For K3NaSe2O8 (P-3m1), the aim is a volume per atom of 15.92 Å³, within 0.03 Å³. The question is what strain along [1-100] under uniaxial stress gets there, and r2SCAN calculations in the unnamed code answer it. Here the choice is restricted: a run can be set up at -3, -1.5, 0, +1.5 and +3 %, but nowhere else.

Starting at 0 %, the calculation gives 15.78 Å³. The result so far is too low, and physics points the way: stretching a crystal usually gives it more volume. Moving accordingly to +3 % gives 16.05 Å³. Drawing a straight line through the last two results points to roughly +1.6 %. The closest setting on offer, +1.5 %, yields 15.91 Å³. Close enough: the search is complete.

All the runs mentioned so far appear in the table below, listed in the order in which they were made.

| strain (%) | volume per atom (Å³) |
|---|---|
| 0 | 15.78 |
| 3 | 16.05 |
| 1.5 | 15.91 |